**Search for the biaxial strain in the (001) plane that gives Sc3PbC (Pm-3m) a target density**

The biaxial strain in the (001) plane is to be found at which Sc3PbC (Pm-3m) has a density of 6.09 g/cm³, within 0.02 g/cm³. Calculations are done with PET-MAD-S 1.6 in UPET 0.3.1. Runs are restricted to the settings -1.5, -0.75, 0, +0.75 and +1.5 %.

The search begins at 0 %, which gives 6.25 g/cm³. The value so far is too high. Since stretching a crystal usually lowers its density, +0.75 % was run next. It gave 6.18 g/cm³. A straight line through the last two runs reaches the target at about +1.71 %. The nearest available setting, +1.5 %, gives 6.10 g/cm³. The target is reached within the tolerance, and the search is stopped.